For YSc2In2N5 (Immm), we seek the biaxial strain in the (100) plane at which the strain normal to the plane equals 1.1 % within 0.1 %, using PBEsol calculations in VASP. For reference, the available settings are -2, -1, +1 and +2 %, and no others.

At −1 %, the first calculation yields 0.6 %.

It is known that a crystal that is stretched in a plane usually gets thinner across it. With the current value too low, the next setting to try is −2 %, which yields 1.1 %. The result meets the target within the tolerance, which ends the search after two runs.